**Screening films with (11-20) faces that contain phosphorus for a given work function**

The question is which of 16 films with (11-20) faces that contain phosphorus has a work function within 0.06 eV of 4.60 eV. Calculations with PBE in VASP are made for one candidate after another.

The table below lists the mean nearest-neighbour distance for each candidate. The values come from earlier calculations.

```
candidate,crystal structure,film,mean nearest-neighbour distance (Å)
SrIn2SbP(11-20),P6_3mc,6.6 Å,2.74
AlB2SbP2(11-20),P3m1,5.4 Å,2.03
MoP(11-20),WC type,9.7 Å,2.43
Al3B2As3P2(11-20),R3m,5.6 Å,2.15
SrIn2P2(11-20),P6_3/mmc,6.2 Å,2.63
Ta2AsP(11-20),P-6m2,5.0 Å,2.55
Mo3SbP2(11-20),–,"10 Å, Sb at the surface",2.49
AlB2P3(11-20),P3m1,5.1 Å,2.01
CuSi2P3(11-20),P3m1,5.6 Å,2.23
Al4P2TeS2(11-20),–,"8 Å, Te at the surface",2.42
HgSnPN(11-20),P3m1,5.9 Å,2.18
B4AsPN2(11-20),P3m1,4.4 Å,1.61
Cu2PBr(11-20),R3m,3.6 Å,2.22
B2PN(11-20),R3m,4.4 Å,1.62
InBP2(11-20),P3m1,5.5 Å,2.10
In4Sb2PN(11-20),–,"8 Å, N at the surface",2.43
```

The choice of candidates rests on earlier results for films with (11-20) faces that contain phosphorus. In these, the work function is mostly smaller where the mean nearest-neighbour distance is larger.

The first candidate, Al3B2As3P2(11-20), gives 4.81 eV. Since the result is too high, CuSi2P3(11-20) is chosen next for its larger mean nearest-neighbour distance of 2.23 Å. It yields 5.13 eV. The rule of thumb fails for CuSi2P3(11-20), whose result moved away from the target. The mean nearest-neighbour distance does not determine everything. Since the result lies above the target, a crystal with a larger mean nearest-neighbour distance is taken next: SrIn2P2(11-20), at 2.63 Å, which gives 3.96 eV. A straight line through the last two points indicates a mean nearest-neighbour distance of about 2.41 Å, and Al4P2TeS2(11-20), whose mean nearest-neighbour distance of 2.42 Å is the nearest among the rest, returns 5.37 eV. A straight line through the last two results puts the target at a mean nearest-neighbour distance of about 2.53 Å. Of the crystals left, Ta2AsP(11-20) comes nearest (2.55 Å) and gives 4.45 eV. Line through the last two results: mean nearest-neighbour distance ≈ 2.53 Å. Nearest candidate left is Mo3SbP2(11-20) at 2.49 Å. It gives 4.62 eV. This crystal is therefore the one that was sought.